Calculations with r2SCAN in VASP 6.6.1 were used to find the pressure at which the density of ZrTi2VSi4 (Pmmm) came to 4.972 g/cm³, to within 0.020 g/cm³. Runs were available for 0, 3, 6 and 12 GPa, and only for these.

The search began at 0 GPa, which gave 4.873 g/cm³. 3 GPa was run next and gave 4.981 g/cm³. It lay on the side indicated by physics, since pressure raises the density and the value so far had been too low. With this the target of 4.972 g/cm³ was met within the tolerance, and the search stopped.